For Ti2Al5Ag (P2), the strain along [001] under uniaxial stress was sought at which the mean nearest-neighbour distance equals 2.7258 Å, within 0.0020 Å. The answer was obtained from PBEsol calculations in VASP. The settings at which runs are possible are limited to -2, -1, 0, +1 and +2 %.

At 0 %, the first run gave 2.7462 Å.

Too high a value was obtained, and one run does not show which way to go. A second run at -2 % gave 2.7633 Å.

By a linear estimate through the last two runs, about +2.4 % would be needed. At +2 %, the nearest setting available, 2.7271 Å was obtained.

With this result the target of 2.7258 Å is reached within the tolerance, and the search was ended after three runs.